Objective: the thickness of a film with (111) faces at which Rb2PdCl6 (Fm-3m) has a band gap of 1.67 eV, to within 0.02 eV. Method: SCAN as implemented in VASP. Input structures were relaxed with PBEsol in a separate step. Calculations are available only at the following settings: 5.7, 11.4, 17.1 and 22.7 Å.

Starting at 5.7 Å, the calculation returns 1.86 eV.

With the first result, obtained at the end of the range, exceeding the target, the remaining candidates all lie on one side. 11.4 Å follows and yields 1.67 eV. This meets the target of 1.67 eV within tolerance, and the search stops.